We ask at which share of Sn replaced by Pb the density of states near the Fermi level of SiGeSn2 (Pmm2) reaches 0.105 states/eV per atom, within 0.010 states/eV per atom, and answer this with LDA calculations in the unnamed code. Runs are available at 0, 25, 50, 75 and 100 % and at no other settings.

Beginning at 75 %, we find 0.334 states/eV per atom.

Since the result is too high and one run alone does not show the direction, a second run followed at 50 %. It yields 0.228 states/eV per atom.

Following a straight line through the two most recent runs, we expect the target around 21 %. At 25 %, the nearest available setting, we obtain 0.153 states/eV per atom.

The linear estimate based on the last two runs is about 9 %. Running at 0 %, the nearest setting on offer, gives 0.105 states/eV per atom.

The result falls within the tolerance, so this setting is the one we keep.

For reference, every run discussed so far is collected below in the order it was made.

```
share replaced (%)  DOS within 0.4 eV of the Fermi level (states/eV per atom)
75                                                                      0.334
50                                                                      0.228
25                                                                      0.153
0                                                                       0.105
```